Among 15 crystals that contain indium, a crystal with a longitudinal speed of sound of 5.32 km/s, within 0.20 km/s, was sought. Candidates were calculated one after another with PET-MAD-S 1.6 in UPET. For all candidates, the mean atomic mass had been known in advance:

| candidate | mean atomic mass (u) |
|---|---|
| Al2In2SbAs3 (Pm) | 78.8 |
| In2CdO4 (spinel) | 58.0 |
| In4Sb2PN (R3m) | 93.5 |
| Ga4InP5 (Cm) | 54.9 |
| LiIn2BiSe2 (I-4m2) | 100.6 |
| Al2GaIn2P5 (Cm) | 50.8 |
| In4SeS3 (Pm-3m) | 79.3 |
| Nb6AlIn (Pm-3) | 87.4 |
| Al5InP6 (Pmm2) | 36.3 |
| Y2Sc2InN5 (Immm) | 45.3 |
| InAgAu (half-Heusler) | 139.9 |
| In5As4N (R3m) | 88.8 |
| Y2Sc2InN5 (I4/mmm) | 45.3 |
| InP (wurtzite) | 72.9 |
| Al2Ga3InSb6 (Cm) | 92.4 |

Since earlier results for crystals that contain indium had mostly paired a higher mean atomic mass with a lower longitudinal speed of sound, this relation was used to pick the next candidate.

1. The first candidate was InP, with a longitudinal speed of sound of 4.72 km/s.
2. The result fell short of the target, and In2CdO4, whose mean atomic mass was 58.0 u, was chosen for its lower mean atomic mass. It gave 5.40 km/s.

With this result, the crystal that had been sought was found after two runs.